Goal: a band gap of 2.753 eV, within 0.090 eV, among 10 crystals of space group P3m1. The band gap comes from GLLB-SC calculations in GPAW 26.7.0, one candidate at a time. The structures used here come from earlier relaxations with PBE. For all candidates the mean atomic mass is known in advance:

| candidate | mean atomic mass (u) |
|---|---|
| SiC | 20.0 |
| MgZn2Hg3S6 | 79.1 |
| ZrSnC2 | 58.5 |
| CaZnCdS3 | 52.3 |
| BeCd2TeSe2 | 86.6 |
| ZnBeCdS3 | 47.2 |
| SiGe5 | 65.2 |
| MgZnHgTe3 | 112.2 |
| Mg2PCl | 28.8 |
| Zn5CdSe3S3 | 64.4 |

For crystals of space group P3m1, those whose mean atomic mass is higher have mostly had a band gap that is smaller, according to earlier results. That guides which candidate comes next.

1. The calculation for MgZn2Hg3S6, the first candidate, gives 1.152 eV.
2. The result is below the target. I turn to a crystal with a lower mean atomic mass, ZnBeCdS3 (47.2 u), which gives 3.155 eV.
3. A straight line through the last two results puts the target at a mean atomic mass of about 53.6 u. Of those left, CaZnCdS3 comes nearest (52.3 u). It gives 2.875 eV.
4. Since the value is too high, a higher mean atomic mass is needed. ZrSnC2 has 58.5 u and gives 1.887 eV.

Summary after four runs: the search found no crystal. With 2.753 eV as the target, the search rule and the results in hand place the wanted mean atomic mass between 52.3 u and 58.5 u, and no remaining candidate has a value there. The closest result was 2.875 eV, for CaZnCdS3.